The biaxial strain in the (0001) plane is sought at which the band gap of SnSe2 (CdI2 type) comes to 0.422 eV, to within 0.005 eV. Runs use PBE+D3(BJ) with GPAW. The answer is limited to the computed settings, which are -2, -1, 0, +1 and +2 %.

A first calculation at +1 % yields 0.262 eV.

Too low so far. A second run at 0 % fixes the direction and gives 0.344 eV.

A straight line through the last two runs reaches the target at about -1.0 %. The nearest available setting, -1 %, gives 0.419 eV.

This value is close enough to 0.422 eV, so no further runs are needed. Total: three runs.